To find out at which pressure the lattice parameter c of Cu7Ag (P-6m2) equals 7.14 Å to within 0.01 Å, a series of r2SCAN calculations was run in VASP. Only the settings 0, 3, 6, 9 and 12 GPa were available for the runs.

I started with a run at 0 GPa, which gives 7.35 Å. It is known that pressure usually shortens the lattice parameters. As the current value was too high, this pointed towards 6 GPa, and that run returned 7.23 Å.

Since the last change moved the value the right way but not far enough, I went further to 9 GPa, where the result is 7.19 Å. From a linear estimate based on the last two runs, the target should be reached at about 12.8 GPa. Running at the nearest available setting, 12 GPa, gives 7.14 Å. This is close enough to the target of 7.14 Å, so the search ended after four runs.